### Which of the crystals of space group P-3m1 that contain nitrogen has the minimum direct gap we are after?

Using HSE06@PBE in GPAW 26.7.0, we look for a crystal with a minimum direct gap of 3.71 eV, within 0.10 eV, among 12 crystals of space group P-3m1 that contain nitrogen. The candidates are calculated one by one. The crystal structures had been relaxed with PBEsol before these calculations.

The table below lists the mean atomic mass of each candidate, which is already known.

```
candidate  mean atomic mass (u)
Ca2NF                      28.3
Li2ZrN2                    26.6
YInN2                      57.9
SrZn2N2                    49.3
Zr2SN2                     48.5
CaBe2N2                    17.2
Be2CdN2                    31.7
Hf2SN2                     83.4
Li2SnN2                    32.1
Ca2NCl                     32.4
Al2GaN3                    27.6
Ca2HN                      23.8
```

We pick candidates with one trend in mind. In earlier results for crystals of space group P-3m1 that contain nitrogen, a higher mean atomic mass mostly came with a smaller minimum direct gap.

Starting with Li2SnN2, we get a minimum direct gap of 3.36 eV. We need a higher result, which points to a lower mean atomic mass. Li2ZrN2, with 26.6 u, gives 3.71 eV. Li2ZrN2 meets the target with 3.71 eV, after two runs.